# Tuning the volume per atom of Bi5SbTe5Se4 (Cm) through the biaxial strain in the (001) plane

The aim of this part of the work was to locate the biaxial strain in the (001) plane for which the volume per atom of Bi5SbTe5Se4 (Cm) equals 30.3 Å³ within a tolerance of 0.1 Å³. The calculations were carried out with PBE+D3(BJ) in VASP 6.6.1. Since runs are possible only at -2.4, -1.2, 0, +1.2 and +2.4 %, the answer is restricted to these values.

We began at +2.4 %, where the calculation yields 31.5 Å³. It is known that stretching a crystal usually gives it more volume. As the current result was too high, this pointed to 0 % as the next setting, and the run there gave 30.9 Å³.

A straight line through the last two results reaches the target at about −2.4 %. The nearest available setting is −2.4 %, which gives 30.3 Å³. This value lies within the tolerance, so the search was complete after three runs.